Target: volume per atom of 12.393 Å³ for Sr2NbAlO6 (P4/mmm), within 0.008 Å³. Setting to vary: strain along [100] under uniaxial stress. Calculations with PBE in SIESTA. Settings are limited to -0.75, 0, +0.75 and +1.5 %. Other values cannot be run.

Run 1, at 0 %, gives 12.348 Å³. Value too low at this point. Stretching a crystal usually gives it more volume, so we try +1.5 % next. The run gives 12.449 Å³. By a straight line through the last two points, the target lies at about +0.67 %. The run at +0.75 %, the closest setting available, gives 12.398 Å³. This is within the tolerance of the target. The search ends.